## Finding a chosen phonon-limited hole mobility at 300 K among crystals that contain gallium

Here the question is which of 13 crystals that contain gallium gives a phonon-limited hole mobility at 300 K of 229.8 cm²/(V s). A deviation of 40.0 cm²/(V s) is allowed. The phonon-limited hole mobility at 300 K is calculated candidate by candidate, using r2SCAN in VASP 6.6.1. Mobilities combine HSE06 bands (VASP) with GGA electron–phonon couplings (Quantum ESPRESSO).

The band gap of every candidate is known from earlier calculations. Here they are.

| candidate | band gap (eV) |
|---|---|
| AlGa2AsP2 (I-4m2) | 1.77 |
| AlGa2InAs4 (Amm2) | 0.82 |
| Ga2BP3 (I-4m2) | 0.91 |
| Al2GaInN4 (R3m) | 1.43 |
| Al2GaAsP2 (I-4m2) | 1.85 |
| LiGaC (half-Heusler) | 1.28 |
| GaB2SbP2 (P3m1) | 0.43 |
| Al2GaInN4 (Amm2) | 2.13 |
| GaSb (zinc blende) | 0.39 |
| AlGa3P4 (P-43m) | 1.89 |
| Al2GaAsP2 (Imm2) | 1.77 |
| GaAl3N4 (P-43m) | 4.00 |
| AlGaSbAs (Pmm2) | 0.45 |

The choice is guided by earlier results. In crystals that contain gallium, the band gap and the phonon-limited hole mobility at 300 K mostly move in opposite directions. A larger band gap points to a lower phonon-limited hole mobility at 300 K.

The first calculation is for AlGaSbAs. It gives a phonon-limited hole mobility at 300 K of 663.8 cm²/(V s). The result is above the target. A crystal with a larger band gap is needed. Al2GaInN4 (R3m) has a band gap of 1.43 eV, and it gives 24.8 cm²/(V s). A linear estimate points to a band gap of roughly 1.12 eV. Of the remaining crystals, LiGaC is closest, with 1.28 eV. The calculation gives 194.7 cm²/(V s). The value lies within the tolerance. The crystal we wanted has been found.